**Finding the pressure that gives HfNb2N3 (P2/m) a chosen lattice parameter a**

Suppose we want the lattice parameter a of HfNb2N3 (P2/m) to be 5.4259 Å, within 0.0050 Å. At which pressure does this happen? We find out through calculations with PBE, run in VASP. Only 0, 5, 10 and 15 GPa are available as settings for the runs, and any answer must be chosen from among them.

At 0 GPa, the starting point of the search, the result is 5.4851 Å. Since the result so far is too high and since pressure usually shortens the lattice parameters, the sensible next step is 5 GPa. Running it gives 5.4536 Å. A straight line through the last two runs reaches the target at about 9.4 GPa. The nearest setting available is 10 GPa, and it gives 5.4240 Å. The result lies within the tolerance, which means the search is finished. Reaching 5.4259 Å took three runs.